For AlN (rock salt), the biaxial strain in the (111) plane giving a maximum zone-centre phonon frequency without LO shift of 475.8 cm⁻¹ within 4.0 cm⁻¹ is sought through r2SCAN calculations in VASP. Runs are available at -1.6, -0.8, 0, +0.8 and +1.6 % and at no intermediate values.

We start at -0.8 % and obtain 494.5 cm⁻¹. The value exceeds the target. Since a single run gives no direction, we try +0.8 % next, obtaining 457.4 cm⁻¹. Next comes 0 %, the setting closest to the linear estimate of about +0.01 %. It gives 474.9 cm⁻¹. This value is within the tolerance, and the search stops here after three runs.